The task is to find the biaxial strain in the (001) plane at which LaYAl2O6 (I-42m) has a minimum direct gap of 3.63 eV, within 0.02 eV, using PBEsol calculations in Quantum ESPRESSO. The calculations can only be run at a fixed set of settings: -3.6, -2.4, -1.2 and 0 %.

The search opens at −3.6 %, with a result of 3.19 eV. With the first run at a limit of the range and its value too low, the remaining candidates all lie on one side. Trying −1.2 % next gives 3.50 eV. Going by a straight line through the last two runs, the target should be near −0.2 %. The nearest setting, 0 %, produces 3.62 eV. With that, the target of 3.63 eV is met within the tolerance after three runs.